We want the pressure at which the mean nearest-neighbour distance of Ga4As3P (P3m1) reaches 2.449 Å, within 0.003 Å. PBE calculations in VASP answer this. The runs exist for 0, 1.5, 3, 4.5 and 6 GPa, and for no other settings.

At 6 GPa the calculation gives 2.385 Å. Our current result is too low. Because pressure usually brings the atoms closer together, we choose 4.5 GPa next. That run gives 2.399 Å. The last two runs give a linear estimate of about −0.9 GPa. We choose 0 GPa, the closest setting, and find 2.447 Å. This meets the target of 2.449 Å. The search ends.

Here are all the runs in order.

```
pressure (GPa)  mean nearest-neighbour distance (Å)
6                                             2.385
4.5                                           2.399
0                                             2.447
```